At which share of Se replaced by S does the longitudinal speed of sound of MgCd4HgSe6 (Cm) come to 3.617 km/s, within 0.020 km/s? Runs with SevenNet-0 in SevenNet were made to find out. Only the settings 33.3, 50, 83.3 and 100 % were available for the runs.

The run at 33.3 % came first and gave 3.554 km/s.
After the first run at an extreme setting gave a value that was too low, the search was limited to settings on one side. The result for 83.3 % was 3.764 km/s.
From the last two runs, a linear estimate pointed to about 48 %. At 50 %, the nearest setting available, the result was 3.620 km/s.
With this the target was reached within the tolerance. The search took three runs in total.

Each run described above appears below, in the order in which it was made.

```
share replaced (%)  longitudinal speed of sound (km/s)
33.3                                             3.554
83.3                                             3.764
50                                               3.620
```